Among 10 crystals of three elements, we look for one whose refractive index equals 1.61 to within 0.05. The refractive index is calculated with LDA in VASP, one candidate after another. The geometries entering these calculations come from a prior relaxation with PBEsol.

Each candidate's minimum direct gap is already available from earlier calculations, and the table below sets these values out.

| candidate | structure | minimum direct gap (eV) |
|---|---|---|
| Si5GeN8 | I-4 | 3.75 |
| K4Br3Cl | Im-3m | 3.92 |
| AlBN2 | P3m1 | 5.14 |
| Mg2SeS | P-4m2 | 2.62 |
| Al5As4P | Imm2 | 1.32 |
| Tl2SiF6 | Fm-3m | 4.66 |
| Al2AsP | R3m | 2.11 |
| Cs4Br3Cl | Im-3m | 4.37 |
| Al3As2P | P3m1 | 2.03 |
| Rb4Br3Cl | Im-3m | 3.98 |

Earlier results for crystals of three elements show that those with a larger minimum direct gap mostly have a lower refractive index, and this guides our choice among the candidates.

We start with Al5As4P, whose refractive index comes out as 3.06. As the last result is too high, we pick Tl2SiF6, whose minimum direct gap of 4.66 eV is larger, and find 1.64. This crystal thus meets the target of 1.61 within the tolerance, and the search is complete after two runs.